For Ta2PtWSi4 (Pm), the transverse strain is to be brought to 0.366 %, within 0.070 %, by choosing the strain along [010] under uniaxial stress. Calculations with PBE in VASP 6.6.1 at different settings settle the question. Calculations are available only at -1.5, -0.75, +0.75 and +1.5 %, so the answer has to be chosen from among these settings.

At −1.5 %, the first run gives a value of 0.728 %. The result up to now is too high. It is known that a crystal that is stretched in one direction usually shrinks across it, so the setting should be changed in that sense, and we therefore try +0.75 %, obtaining −0.356 %.

On a straight line through the last two points, the target lies at about −0.75 %. The closest setting we can use is −0.75 %, and there the result is 0.355 %. This meets the target of 0.366 % within the tolerance, which ends the search.